**Finding the pressure at which Al4GaAsP4 (R3m) reaches the wanted lattice parameter a**

The task is to find the pressure at which Al4GaAsP4 (R3m) has a lattice parameter a of 3.81 Å, within 0.01 Å. I use PET-OMat-S calculations in UPET for it. I can run the calculations at 0, 2, 4, 6 and 8 GPa and at no other settings.

I start at 0 GPa and get 3.92 Å.

The value so far is too high. Since pressure usually shortens the lattice parameters, I move to 4 GPa, which gives 3.86 Å.

Going by a straight line through the last two points, the target lies at about 7.3 GPa. So I take 8 GPa, the nearest setting, which gives 3.81 Å.

That is within the tolerance, and the search stops here.